At which biaxial strain in the (001) plane does the minimum optical phonon frequency of VAlFe2 (Heusler) reach 228.74 cm⁻¹, within 1.00 cm⁻¹? Calculations with PBEsol in VASP 6.6.1 can answer this. Runs were possible at a fixed set of settings only. These were -1, -0.5, 0, +0.5 and +1 %.

At 0 %, the calculation gives 236.75 cm⁻¹.
The result is above the target. We need a second point to learn the direction. At +0.5 %, we get 230.96 cm⁻¹.
The change helped but fell short. A run further along, at +1 %, gives 225.14 cm⁻¹.
So the search stops here. The results for +0.5 % and +1 %, which are neighbours, enclose 228.74 cm⁻¹. Still, neither is within the tolerance. The closer result belongs to +0.5 %: 230.96 cm⁻¹. A straight line between the two would meet the target at about +0.69 %.